# Minimum direct gap across crystals that contain fluorine: progress toward a match

Using GLLB-SC in GPAW, we searched among 11 crystals that contain fluorine for one whose minimum direct gap is 10.0 eV, allowing a deviation of 0.3 eV, and calculated the candidates one by one. All calculations start from structures that had previously been relaxed with PBEsol. Below, each candidate appears with its mean atomic mass, which was available from the outset.

```
candidate   structure  mean atomic mass (u)
ZrHfN2F2        P-4m2                  56.0
CsBe2BO3F2        R32                  27.5
BeF2           P6_222                  15.7
CaLiAlF6        P-31c                  20.9
CaF2             Pnma                  26.0
SrClF          P4/nmm                  47.4
BaCdCl2F2        R-3m                  59.8
CsF         rock salt                  76.0
CsScF4          I-4m2                  42.3
Cs2AgSbF6       Fm-3m                  60.9
Li2ZnCdF6          R3                  30.6
```

The selection was guided by the trend seen earlier for crystals that contain fluorine, in which a higher mean atomic mass mostly comes with a smaller minimum direct gap.

1. A first calculation, for CaLiAlF6, yielded a minimum direct gap of 13.8 eV.
2. That was higher than wanted, so the search continued with SrClF, which has a higher mean atomic mass at 47.4 u. Its result was 10.0 eV.

That matches the target of 10.0 eV, and the search was complete.